### Adjusting biaxial strain in the (100) plane in Sr2CoNiO6 (P4/mmm) until the density matches the target

Target for Sr2CoNiO6 (P4/mmm): a density of 6.147 g/cm³, within 0.010 g/cm³. I change the biaxial strain in the (100) plane and calculate each setting with PBEsol in VASP 6.6.1. I can only run the calculations at -3.6, -2.4, -1.2 and 0 %.

I started at 0 % and got 5.974 g/cm³.

Result is too low. From physics, stretching a crystal usually lowers its density. Next I ran -1.2 %, and it gave 6.060 g/cm³.

The last two runs, joined by a straight line, point to about -2.4 %. The closest I can take is -2.4 %, which gives 6.145 g/cm³.

That matches 6.147 g/cm³ within tolerance. Done.